Which of 10 crystals that contain silver has a band gap of 1.114 eV, within 0.080 eV? We calculate the band gap with HSE06 in VASP, one candidate at a time. The table below gives the formation energy for each candidate, taken from earlier calculations.

```json
[
  {"candidate": "AlGaAg2S4 (P222_1)", "formation energy (eV/atom)": -0.760},
  {"candidate": "BeAg2SiS4 (P1)", "formation energy (eV/atom)": -0.611},
  {"candidate": "CdAgAuSiSe4 (I-4)", "formation energy (eV/atom)": -0.395},
  {"candidate": "Ag2HgSiTe3Se (Cm)", "formation energy (eV/atom)": -0.240},
  {"candidate": "ScGaAg2S4 (I-42m)", "formation energy (eV/atom)": -0.928},
  {"candidate": "InAgO2 (R-3m)", "formation energy (eV/atom)": -1.117},
  {"candidate": "Ag2SnSeS2 (Cmc2_1)", "formation energy (eV/atom)": -0.320},
  {"candidate": "Ag2WO4 (spinel)", "formation energy (eV/atom)": -1.267},
  {"candidate": "Cd2Cu3AgI8 (C2)", "formation energy (eV/atom)": -0.603},
  {"candidate": "GaAgO2 (P6_3/mmc)", "formation energy (eV/atom)": -1.316}
]
```

Among crystals that contain silver, a higher formation energy usually goes with a smaller band gap, according to earlier results. This helps us decide which candidate to try next. The search opens with Ag2HgSiTe3Se, whose calculated band gap is 0.871 eV. The result is below the target. We therefore move to a lower formation energy and try Ag2SnSeS2 (−0.320 eV/atom), which gives 1.163 eV. That makes this crystal the one we wanted, and the search is done.